### Sifting through films with (010) faces in pursuit of a given ionisation energy

Among 12 films with (010) faces, is there one whose ionisation energy comes to 5.520 eV, within 0.100 eV? The ionisation energy of each candidate is worked out in turn, using HSE06@PBE in GPAW 26.7.0. Before any of these values were calculated, the structures were relaxed using PBEsol.

Previous calculations supply the band gap of all the candidates, gathered in the table below.

```
candidate           crystal structure    film  band gap (eV)
HfO2(010)                      P2_1/c  10.4 Å           3.29
AlGa2In3As3P3(010)                 Cm   6.1 Å           1.00
Cs2BrClO6(010)                     Cm   9.6 Å           5.79
AlAsN2O(010)                       Cc   8.7 Å           3.56
Ge2PNO(010)                        Cc   6.2 Å           2.24
Ge2SnTe2Se(010)                    Cm  10.4 Å           0.69
GeSnN2(010)                      Ima2   3.8 Å           1.72
AlGa2InS6(010)                     Cm   3.7 Å           2.46
Ga4InAs2P3(010)                    Cm   4.0 Å           2.39
AlGaInN3(010)                      Cm   9.8 Å           2.35
LiHC2O2(010)                      P-1  14.1 Å           4.50
ZrSiN2F2(010)                    Fdd2   9.8 Å           4.23
```

Earlier results for films with (010) faces show that those with a larger band gap mostly have a higher ionisation energy as well, which helps to guide the choice. We start with Ge2SnTe2Se(010), which gives 4.697 eV. The result falls short, pointing to a crystal with a larger band gap. We take GeSnN2(010), at 1.72 eV, and obtain 5.454 eV. This crystal is the one the search set out to find.